We seek, among 10 films that contain tantalum, a crystal with a density of states near the Fermi level of 0.532 states/eV per atom. A deviation of 0.010 states/eV per atom is accepted. Each candidate is calculated separately with PBE, using CP2K 2026.2.

For each candidate, the mean nearest-neighbour distance has already been calculated. We collect these values here.

```
candidate          crystal structure                     film  mean nearest-neighbour distance (Å)
Ta2WCN2(10-10)                     –    9 Å, C at the surface                               2.0198
Ta4W2C3(10-10)                     –    8 Å, W at the surface                               2.1202
HfTa2C3(10-10)                 P-3m1                    5.5 Å                               2.0321
TiTaSiGe(100)                 Pmn2_1                    7.0 Å                               2.5271
TiTaSi4(010)                    P2/c                    8.6 Å                               2.5565
ScTaAl2(100)                  Pmn2_1                    7.6 Å                               2.7559
TaC(11-20)                  P6_3/mmc                    7.4 Å                               2.0916
Ta10B2C3S5(11-20)                  –    8 Å, B at the surface                               2.2505
TaGe2(0001)                   P6_222                    9.0 Å                               2.6108
TaNb2Mo2(100)                      –  13 Å, Ta at the surface                               2.7112
```

We draw on earlier results for films that contain tantalum. In these, a larger mean nearest-neighbour distance usually comes with a higher density of states near the Fermi level. The search is guided accordingly.

The first candidate is TiTaSiGe(100). Its density of states near the Fermi level comes out as 0.767 states/eV per atom.

This is too high. The next candidate should have a smaller mean nearest-neighbour distance. We take HfTa2C3(10-10), with a mean nearest-neighbour distance of 2.0321 Å. It gives 0.515 states/eV per atom.

On a linear estimate, the target corresponds to a mean nearest-neighbour distance of about 2.0655 Å. The nearest remaining candidate is TaC(11-20), with a mean nearest-neighbour distance of 2.0916 Å. It yields 0.548 states/eV per atom.

This search closes without a result after three runs. Its guiding rule and the values found so far point to a mean nearest-neighbour distance above 2.0321 Å and below 2.0916 Å. No candidate left untried lies in that window. The best approach was 0.548 states/eV per atom, for TaC(11-20).